### Finding the biaxial strain in the (001) plane that gives AlIn4N5 (C2/m) its target minimum direct gap

We want the biaxial strain in the (001) plane at which the minimum direct gap of AlIn4N5 (C2/m) comes to 0.64 eV, give or take 0.02 eV. Calculations with PBEsol in Quantum ESPRESSO should tell us. Keep in mind that the calculations can only be done at -2, -1, 0, +1 and +2 %.

At 0 %, the first result is 0.80 eV. Too high so far. One run is not enough to know which way to go, so a second one at +1 % follows, giving 0.72 eV.

A linear estimate from the last two points puts the target near +2.0 %, so we run the closest setting, +2 %, and get 0.65 eV. That result is within the tolerance, which wraps up the search after three runs.